The question addressed is which of 11 crystals of space group Pm has a band gap of 5.0 eV, within 0.2 eV. The band gap is calculated one candidate at a time with HSE06@PBE in GPAW. Prior to these calculations, all structures were relaxed with PBEsol. For all candidates, the mean atomic mass is known in advance. The values are given in the following table.

| candidate | mean atomic mass (u) |
|---|---|
| Al2GaIn3As4P2 | 69.1 |
| Ag6MoGeS8 | 67.0 |
| Al6GaBN8 | 22.2 |
| Zn3CdO4 | 46.6 |
| Ga5InSb3P3 | 76.8 |
| ZrSi2N4 | 29.1 |
| ZnSnO2 | 54.0 |
| Ba3CdF8 | 56.4 |
| Ca4Zr3HfS12 | 49.9 |
| GaInSeS | 73.9 |
| CsRbGe2Cl6 | 57.6 |

The selection is guided by a trend seen in earlier results for crystals of space group Pm: where the mean atomic mass is higher, the band gap is mostly smaller.

A first calculation was made for Ag6MoGeS8, giving 1.5 eV. To bring the result up, a candidate with a lower mean atomic mass is needed. The next calculation is for ZrSi2N4, with a mean atomic mass of 29.1 u, and gives 3.4 eV. The value is too low. The search moves to a lower mean atomic mass. For Al6GaBN8, with 22.2 u, the result is 5.1 eV. With this result, the crystal sought is identified, and the search is stopped.